**Identification of a crystal with the required mean nearest-neighbour distance among crystals of four elements**

Sought is the crystal among 10 crystals of four elements with a mean nearest-neighbour distance of 2.90 Å, within 0.03 Å. The mean nearest-neighbour distance is calculated one candidate at a time with PBEsol in VASP. The following table gives the mean atomic mass of each candidate, known in advance.

```
candidate    structure  mean atomic mass (u)
MnCoBi2O6         P4mm                 62.78
Al2Ga4As5N        P3m1                 60.12
Zr3HfPb4O12       I4mm                 73.65
V2NiMoSi2          R3m                 52.12
NaLa2TaO6       P2_1/c                 57.78
Mn3HgSeS3           Pm                 67.57
ZnCd9Hg2S12         Cm                 77.62
CsAg2SbTe4       I-42m                122.60
Y4BiSbS3         P-6m2                 86.95
BaZnCl2F2         R-3m                 51.93
```

Among crystals of four elements, a higher mean atomic mass has mostly been found together with a larger mean nearest-neighbour distance in earlier calculations, and the search is guided accordingly.

V2NiMoSi2 is calculated first, giving 2.42 Å.

Since the value is too low, Y4BiSbS3 is calculated next for its higher mean atomic mass of 86.95 u. The result is 2.79 Å.

This is too low, so a crystal with a higher mean atomic mass is taken next: CsAg2SbTe4, with 122.60 u. It gives 2.88 Å.

The search among the crystals ends here, since this one fulfils the condition.